Which crystal to pick among crystals that contain zinc for a target electron mean free path at 300 K

The goal here is to find, among 11 crystals that contain zinc, one with an electron mean free path at 300 K of 12.46 nm, within 0.60 nm. Candidates were calculated one after another with PBEsol in the unnamed code.

For reference, here is the Drude plasma energy of every candidate, taken from previous calculations.

| candidate | structure | Drude plasma energy (eV) |
|---|---|---|
| ZnCu | CsCl type | 9.76 |
| Sc3ZnO | Pm-3m | 3.05 |
| Mg2Zn | antifluorite | 7.39 |
| Y3Zn2Au | P4/mmm | 3.43 |
| ZnPd | P4/mmm | 7.27 |
| LiZnGe | P6_3mc | 6.75 |
| LaZn5 | P6/mmm | 4.15 |
| Ti3Zn2W | P4/mmm | 3.61 |
| SrZnCuGe2 | I-4m2 | 4.77 |
| Y3Zn2Ag | P4/mmm | 3.18 |
| ZnNiSb | half-Heusler | 6.72 |

The choice is guided by earlier results for crystals that contain zinc. In these, crystals with a higher Drude plasma energy mostly also have a longer electron mean free path at 300 K.

1. Starting with Y3Zn2Au, the calculated electron mean free path at 300 K is 2.88 nm.
2. Too low, so we looked for a higher Drude plasma energy. The choice is ZnNiSb, whose Drude plasma energy is 6.72 eV, and the result is 13.33 nm.
3. Since the value is too high, the next candidate should have a lower Drude plasma energy. That is SrZnCuGe2, at 4.77 eV, and it yields 12.06 nm.

This crystal is the one we were looking for, so the search stops here.